Minimum direct gap screening across crystals of three elements

Question: which of 16 crystals of three elements has a minimum direct gap of 1.87 eV, within 0.20 eV? The minimum direct gap is calculated with HSE06 in VASP, one candidate at a time. All structures had been relaxed with PBE before these calculations.

The following table gives the mean atomic mass, known beforehand, for every candidate.

<table>
<tr><th>candidate</th><th>mean atomic mass (u)</th></tr>
<tr><td>KPS3 (C2/m)</td><td>33</td></tr>
<tr><td>GaAlP2 (P-4m2)</td><td>40</td></tr>
<tr><td>Cs2TeI6 (Fm-3m)</td><td>128</td></tr>
<tr><td>Sc2BiN3 (Immm)</td><td>57</td></tr>
<tr><td>Al4Sb3P (Amm2)</td><td>63</td></tr>
<tr><td>Ti3PtS8 (R-3m)</td><td>50</td></tr>
<tr><td>TiSiO4 (Pmma)</td><td>23</td></tr>
<tr><td>Sb2Te2S (C2/m)</td><td>106</td></tr>
<tr><td>MoTe2O9 (P-3m1)</td><td>41</td></tr>
<tr><td>SrZrO3 (P4mm)</td><td>45</td></tr>
<tr><td>La2MgO4 (I4/mmm)</td><td>52</td></tr>
<tr><td>Si3Sn2C5 (P3m1)</td><td>38</td></tr>
<tr><td>CaAgP (P-62m)</td><td>60</td></tr>
<tr><td>HfSn3O8 (Cmmm)</td><td>55</td></tr>
<tr><td>GaAlAs2 (P3m1)</td><td>62</td></tr>
<tr><td>CsAuBr3 (C2/m)</td><td>114</td></tr>
</table>

Earlier results for crystals of three elements show that those with a higher mean atomic mass mostly have a smaller minimum direct gap. This guides the choice of candidates.

1. The first candidate is Ti3PtS8. Its minimum direct gap comes out as 0.85 eV.
2. Too low. Moving to a lower mean atomic mass, KPS3 (33 u) is calculated next and gives 2.93 eV.
3. A straight line through the previous two results gives a mean atomic mass of about 42 u for the target. Next is MoTe2O9 (41 u), the nearest remaining, with 1.77 eV.

This crystal satisfies the tolerance for the target value 1.87 eV, which ends the search after three runs.